Which of these 13 crystals that contain phosphorus has a formation energy of -0.43 eV/atom, to within 0.03 eV/atom? We work through them one at a time with PBEsol in Quantum ESPRESSO. For each candidate, the volume per atom is known from earlier calculations and is given in the following table.

```
candidate       structure  volume per atom (Å³)
AlGa3AsP3             R3m                20.809
Ta2Nb3P5            P-6m2                15.529
Hf4Si4P2ICl          I4mm                17.660
TaRuP        half-Heusler                16.198
Al3Ga2As3P2           R3m                21.784
B3AsP2               Pmm2                12.216
LiLaGeP2             Pmmm                18.838
CsSnP              P6_3mc                32.521
B3PN2                Imm2                 7.643
Al7AsP6                Cm                20.762
GaIn3As3P              Pm                26.035
NbPS                 Immm                15.768
Al3In5Sb6P2            Pm                29.912
```

A useful guide for crystals that contain phosphorus: in earlier results, a larger volume per atom mostly came with a higher formation energy. We choose candidates with this in mind.

The first candidate is TaRuP. Its formation energy comes out as -0.54 eV/atom. Too low. The next candidate is LiLaGeP2, with a larger volume per atom of 18.838 Å³, and it gives -0.78 eV/atom. The value for LiLaGeP2 moved the wrong way, which shows that the volume per atom is not the whole story. We keep going. Since we fell short, we look for a larger volume per atom. Al3In5Sb6P2, at 29.912 Å³, gives -0.11 eV/atom. Fitting a straight line to the last two results gives an estimated volume per atom of 24.623 Å³. GaIn3As3P, at 26.035 Å³, is the best match left. It yields -0.22 eV/atom. Above target, so we go to AlGa3AsP3, whose volume per atom is smaller at 20.809 Å³. Result: -0.41 eV/atom. That is within the tolerance, so this is the crystal we were looking for.